The effective electron mass of 10 crystals that contain gallium is to be calculated with PBE in Quantum ESPRESSO, one candidate at a time, until one meets 0.270 mₑ within 0.010 mₑ.

The candidates and their minimum direct gaps, known from earlier calculations, are listed below.

```
candidate    structure  minimum direct gap (eV)
Sc5Ga2N7          C2/m                     1.06
GaAl3N4          P-43m                     3.33
YScGa4N6            Cm                     2.64
Al5GaN6           P3m1                     3.34
Y4GaN5            R-3m                     1.16
AlGaCd3SnO8         Cm                     0.69
Al2GaInO6        P-6m2                     1.96
Zn2Ga2O5      P6_3/mmc                     1.05
AlGa2As3         I-4m2                     0.63
Al2GaSbAs2       I-4m2                     0.76
```

Previous results for crystals that contain gallium suggest that their effective electron mass mostly rises with the minimum direct gap, being larger where the minimum direct gap is larger. This relation guided which candidates were tried.

1. Starting with Zn2Ga2O5, the calculated effective electron mass is 0.183 mₑ.
2. This is too low, so a crystal with a larger minimum direct gap comes next: Y4GaN5, whose minimum direct gap is 1.16 eV. It gives 0.274 mₑ.

The search thus ends with this crystal as the one that was sought.